We searched 12 crystals that contain sulfur for one with a shear modulus of 35.79 GPa, within 0.80 GPa, calculating the shear modulus of each candidate in turn with r2SCAN in the unnamed plane-wave code.

Earlier calculations had given the volume per atom for every candidate. The values were as follows.

```
candidate       structure  volume per atom (Å³)
ZnAg2SnS4             I-4                22.980
Cu3AsS4             I-42m                18.114
Li2CdSiS4             I-4                20.845
ZnHg2Te2S              Cm                29.677
In2Cu2Se3S             C2                23.681
FeTeS              Pmn2_1                17.273
ZnGa2CdCu2S6           P1                19.790
LiCuS               P-42m                14.271
BaCu2S2            I4/mmm                19.112
LaSc2S4Br          P4/mmm                29.510
CuS           zinc blende                17.223
SrCu2S2            I4/mmm                17.804
```

The choice of the next candidate followed earlier results for crystals that contain sulfur, in which a larger volume per atom was mostly accompanied by a lower shear modulus.

First, ZnAg2SnS4 was calculated, giving a shear modulus of 17.05 GPa. With the result too low, we chose BaCu2S2, whose volume per atom of 19.112 Å³ was smaller. Its calculation gave 31.99 GPa. A straight line through the last two results put the target at a volume per atom of about 18.128 Å³. Of the candidates left, Cu3AsS4 came nearest, at 18.114 Å³, and it gave 35.57 GPa. This was the crystal in question, found after three runs.